Using PET-OMAD-S in UPET, we look for the share of Sn replaced by Al that brings the lattice parameter a of Sn (I4_1/amd) to 5.832 Å, with a tolerance of 0.004 Å. The available settings are limited to 0, 3.12, 6.25 and 12.5 %.

The first run, at 12.5 %, gives 5.742 Å.

The first run already used a setting at one end of the range, and its result came out too low. That leaves only the settings on one side, so the next run uses 6.25 %, which gives 5.786 Å.

The step was in the right direction, so we keep going and run at 3.12 %. The result is 5.808 Å.

Still short of the target, though closer. Going further, to 0 %, we obtain 5.831 Å.

This lies within the tolerance around the target of 5.832 Å, and the search stops after four runs.

Here is a summary of all the runs above, kept in the order in which they were carried out.

```
share replaced (%)  a (Å)
12.5                5.742
6.25                5.786
3.12                5.808
0                   5.831
```